### TiSiO4 (Cmmm): setting the lattice parameter a by share of O replaced by F

For TiSiO4 (Cmmm), the question is which share of O replaced by F gives a lattice parameter a of 6.1859 Å, to within 0.0050 Å. It is answered with PBE calculations in SIESTA 5.4.2. The choice of setting is confined to 0, 6.25, 12.5 and 25 %.

First run: 6.2186 Å at 12.5 %. The value is too high. With only one run the direction is unknown, so a second run follows at 6.25 %, giving 6.2444 Å.

By a linear estimate the target lies at about 20.4 %. The nearest setting is 25 %, and it returns 6.1878 Å. The result is close enough to the target, and no further runs are needed.

For reference, the runs are tabulated here in the sequence in which they were made.

| share replaced (%) | a (Å) |
|---|---|
| 12.5 | 6.2186 |
| 6.25 | 6.2444 |
| 25 | 6.1878 |